Here's the question. At what biaxial strain in the (010) plane does the density of VMnCuO4 (Cmcm) reach 4.86 g/cm³, within 0.01 g/cm³? We answer it with PBEsol calculations in Quantum ESPRESSO 7.5. The choices are 0, +1.5, +3 and +4.5 %. Those are the only settings we can run.

First run: 0 %. Result: 5.00 g/cm³. So far the value is too high. We know that stretching a crystal usually lowers its density. So the next setting is +3 %. It gives 4.86 g/cm³. That is within the tolerance. We stop here.